To find the share of Se replaced by S that gives TaNbTe2Se2 (single layer) a lattice parameter a of 3.4434 Å within 0.0040 Å, I ran a series of PET-OMAD-S calculations with UPET 0.3.1. I could run the calculations only at the following settings: 0, 25, 50, 75 and 100 %.

My first calculation was made at 50 % and gave 3.4646 Å. The value was too high. Since one run alone does not indicate the direction, a second run followed at 100 %, giving 3.4221 Å. A straight line through the last two runs reaches the target at about 75 %. The nearest available setting is 75 %, and it gave 3.4422 Å. With this value inside the tolerance, I ended the search, having made three runs.